Which of 9 crystals that contain oxygen reaches a mean nearest-neighbour distance of 1.9812 Å, within 0.0200 Å? To answer this, the mean nearest-neighbour distance is computed with SevenNet-0 in SevenNet for one candidate at a time. For all candidates the mean atomic mass is known in advance, as the following table shows.

```
candidate             mean atomic mass (u)
HfSnO4 (R-3m)                        60.20
V2AlO4 (Imma)                        27.55
ZrSiPbO6 (P2)                        46.94
ScAlCd4O7 (P6_3/mmc)                 48.74
BaLa2Cu2O6 (I4/mmm)                  58.02
HfSnO4 (P2_1/m)                      60.20
BaNaHfBiO6 (P4/nmm)                  64.38
ZrSiGeSnO8 (I-4m2)                   36.55
MgRh2O4 (spinel)                     42.02
```

Among crystals that contain oxygen, earlier results show that those with a higher mean atomic mass mostly have a larger mean nearest-neighbour distance. This guides the choice of the next candidate. Beginning with BaNaHfBiO6, the workflow obtains a mean nearest-neighbour distance of 2.2457 Å. This is too high, so the next candidate should have a lower mean atomic mass. The choice is MgRh2O4, whose mean atomic mass is 42.02 u, and it gives 2.0418 Å. A linear estimate based on the last two results points to a mean atomic mass of about 35.37 u, so ZrSiGeSnO8, whose mean atomic mass of 36.55 u is nearest among those left, is calculated next. It gives 1.7793 Å. With the results in hand, the search comes to an end without a crystal that fits. Both the guiding rule and the values so far indicate a mean atomic mass between 36.55 u and 42.02 u for the wanted crystal, but the untried candidates all fall outside that range. The best approach to 1.9812 Å was MgRh2O4's, at 2.0418 Å.